Which of 15 films that contain indium has a band gap of 1.67 eV, within 0.07 eV? The band gap is calculated with PBEsol in VASP 6.6.1, one candidate at a time. Earlier calculations give the mean nearest-neighbour distance of all candidates. They are collected in the following table.

| candidate | crystal structure | film | mean nearest-neighbour distance (Å) |
|---|---|---|---|
| InCo2Sb(100) | C2/m | 6.0 Å | 2.49 |
| In4AuPdSb4(010) | C222 | 17.7 Å | 2.79 |
| La2InNi2(100) | P4/mbm | 7.5 Å | 2.58 |
| Mg6Sc5In9(111) | – | 13 Å, Mg at the surface | 3.06 |
| Al3GaInP5(11-20) | R3m | 3.9 Å | 2.31 |
| InSb(110) | – | 12 Å, Sb at the surface | 2.81 |
| AlGa2InP4(010) | Cm | 7.8 Å | 2.35 |
| AlIn2(0001) | – | 7 Å, In at the surface | 2.82 |
| Al2GaIn2P5(010) | Cm | 7.9 Å | 2.37 |
| InSn2(110) | – | 12 Å, In at the surface | 2.99 |
| Ga2In2As3P(010) | Cm | 6.2 Å | 2.46 |
| AlIn4As5(11-20) | R3m | 6.4 Å | 2.58 |
| InAuTe2(11-20) | P3m1 | 9.1 Å | 2.73 |
| InSe(010) | Pnnm | 5.5 Å | 2.76 |
| In5SbAs4(11-20) | R3m | 4.4 Å | 2.61 |

Earlier results for films that contain indium show that those with a larger mean nearest-neighbour distance mostly have a smaller band gap. This trend, which holds for films that contain indium, was used to guide the choice.

The first candidate is Al2GaIn2P5(010). Its band gap comes out as 1.31 eV.

Below target, hence a candidate with a smaller mean nearest-neighbour distance: Al3GaInP5(11-20) (mean nearest-neighbour distance 2.31 Å) gives 2.01 eV.

The target corresponds, by a straight line through the two latest results, to a mean nearest-neighbour distance of about 2.34 Å. AlGa2InP4(010) is closest at 2.35 Å. It gives 1.66 eV.

This matches the target within the tolerance, and the search ends with this crystal.